The aim is to identify which of 10 crystals of space group C222 has a density of 2.7 g/cm³, within 0.2 g/cm³. The density is calculated for one candidate at a time, using r2SCAN+SOC in the unnamed plane-wave code.

The following table lists the candidates and their known mean atomic mass.

| candidate | mean atomic mass (u) |
|---|---|
| TiSi2O6 | 22 |
| Ti2VGe6 | 65 |
| TiNb2Si6 | 45 |
| Ti2TaGe6 | 79 |
| Si2SnO6 | 30 |
| TaV2Ge6 | 80 |
| Ti2NbGe6 | 69 |
| TaW2Ge6 | 109 |
| ZrSi2O6 | 27 |
| HfSi2O6 | 37 |

Earlier results for crystals of space group C222 show that those with a higher mean atomic mass mostly have a higher density. This relation is used to guide the choice of candidates.

The first calculation is carried out for Si2SnO6 and yields a density of 3.1 g/cm³.

Being above the target, this result points to a crystal with a lower mean atomic mass. ZrSi2O6, whose mean atomic mass is 27 u, gives 2.6 g/cm³.

The value agrees with the target of 2.7 g/cm³ within the tolerance, so this crystal is the one being looked for.